The aim is to find the biaxial strain in the (11-20) plane at which Ba3SrTa2O9 (P-3m1) has an in-plane stress of 2.4 GPa to within 0.3 GPa, using PET-MAD-S 1.6 in UPET. Only -1.6, -0.8, +0.8 and +1.6 % can be used as settings for the runs.

Starting at -0.8 %, we obtain -1.7 GPa.
At this stage the value is too low. Given that more stretching needs more tensile stress, the next setting is +1.6 %, at 2.6 GPa.
This is close enough to 2.4 GPa, and the search ends after two runs.
Interpolated between the runs, +1.488 % would give 2.4 GPa exactly.